# Finding a crystal with a set volume per atom among crystals of space group R3m

The question is which of 11 crystals of space group R3m has a volume per atom of 13.11 Å³, within 0.50 Å³. The volume per atom is calculated with LDA in Quantum ESPRESSO, one candidate at a time.

Known mean atomic masses of the candidates:

| candidate | mean atomic mass (u) |
|---|---|
| Al3In2As3P2 | 59.7 |
| Si7Ge | 33.7 |
| MoS2 | 53.4 |
| AlGaO3 | 28.9 |
| ScZnInO4 | 41.3 |
| HfNbC | 94.5 |
| MgHgS2 | 72.3 |
| CaSnO3 | 41.4 |
| Al2SbAs | 62.7 |
| Ga2SbAs | 84.0 |
| B2SbAs | 54.6 |

Earlier results for crystals of space group R3m show a trend. Those with a higher mean atomic mass mostly have a larger volume per atom. This guides the choice of candidates.

The first calculation is for B2SbAs. The result is 15.43 Å³. The value lies above the target. So the next candidate should have a lower mean atomic mass. ScZnInO4 is chosen, at 41.3 u. Its result is 12.13 Å³. The target should lie near a mean atomic mass of 45.2 u, by a straight line through the last two results. CaSnO3 has 41.4 u, the nearest value left. The calculation gives 12.89 Å³. This is the crystal looked for. The search concludes.